Crystals of two elements: search for a crystal with the required density

Calculations with MS2 in VASP 6.6.1 were run one candidate at a time to find which of 11 crystals of two elements gives a density of 5.0 g/cm³ within 0.4 g/cm³.

The mean atomic mass was known for each candidate in advance:

```
candidate           mean atomic mass (u)
MnAl6 (Cmcm)                       30.98
SiPb (zinc blende)                117.64
ScAs (rock salt)                   59.94
TaIr3 (Cu3Au type)                189.40
AlAu2 (I4/mmm)                    140.31
InN (zinc blende)                  64.41
CdS (rock salt)                    72.23
BaTe (rock salt)                  132.47
HfN (wurtzite)                     96.25
Na2O (Pn-3m)                       20.66
Nb3Ga (Pm-3n)                      87.11
```

The candidates were ordered using a trend found in earlier results for crystals of two elements: those with a higher mean atomic mass mostly had a higher density. The search started with InN, which gave 6.8 g/cm³. The value was above the target. ScAs followed, with a lower mean atomic mass of 59.94 u, and yielded 4.9 g/cm³. The target of 5.0 g/cm³ was met by ScAs, at 4.9 g/cm³, after two runs.